Using VASP with PBE, a series of runs for La2CoO4 (I4/mmm) was made to locate the biaxial strain in the (110) plane that gives a mean nearest-neighbour distance of 2.1248 Å to within 0.0030 Å. Runs are restricted to -2, -1, 0, +1 and +2 %.

The search begins at +2 %, where the result is 2.1765 Å. The value obtained so far is too high. Since stretching a crystal usually moves its atoms apart, the next run uses +1 %, which gives 2.1628 Å. Next, −2 % is chosen as the available setting nearest to −1.8 %, where a straight line through the last two results meets the target. It gives 2.1249 Å. Since this is within the tolerance, no further runs are needed, and the search is complete after three runs.